For AuPd (R-3m) I looked for the biaxial strain in the (10-10) plane that gives a density of 16.21 g/cm³, accepting a deviation of up to 0.01 g/cm³. The calculations were done with PBEsol in VASP 6.6.1. I can run the calculation at -1.5, -1, -0.5 and 0 % and at no other setting.

At 0 % the result is 16.02 g/cm³. The value so far is too low. Since stretching a crystal usually lowers its density, I moved to -0.5 %, which gave 16.08 g/cm³. A linear estimate from the last two points puts the target near -1.58 %. I ran the closest setting, -1.5 %, and got 16.21 g/cm³. That meets the target within tolerance. I ended the search after three runs.